Among 12 crystals that contain magnesium, a crystal with a mean nearest-neighbour distance of 2.844 Å, within 0.010 Å, was sought. Candidates were calculated one after another using PET-OMat-S in UPET.

Values of mean atomic mass, available in advance for all candidates, are listed here.

```
candidate    structure  mean atomic mass (u)
MgAlSi4           P2/m                    27
MgHfSe3            R-3                    88
MgZnCd2Te4        Ama2                   103
BaMg2Ge2        I4/mmm                    66
Mg4Zn3CdTe8        R3m                    89
Mg2Zn3Te5          R3m                    88
Mg2SbBr          P-6m2                    63
Mg2ZnO3           P3m1                    27
MgMn6Ge5Sn       P-6m2                    64
MgVAsP           P-3m1                    45
SrMgTeSe           R3m                    80
MgMnSe2          P-4m2                    59
```

The choice was guided by earlier results for crystals that contain magnesium: in most of them, a higher mean atomic mass came with a larger mean nearest-neighbour distance.

1. The search began with BaMg2Ge2, whose mean nearest-neighbour distance came out as 2.880 Å.
2. Since the last result exceeded the target, Mg2SbBr was tried next, as its mean atomic mass of 63 u was lower. It gave 2.867 Å.
3. Being too high, the value called for a crystal with a lower mean atomic mass. MgMnSe2, at 59 u, was chosen and gave 2.563 Å.

Outcome of the search: no match. Following the results and the rule used to choose candidates, the mean atomic mass of the wanted crystal was expected to lie between 59 u and 63 u. No untried candidate was in that window. The closest value, 2.867 Å, came from Mg2SbBr.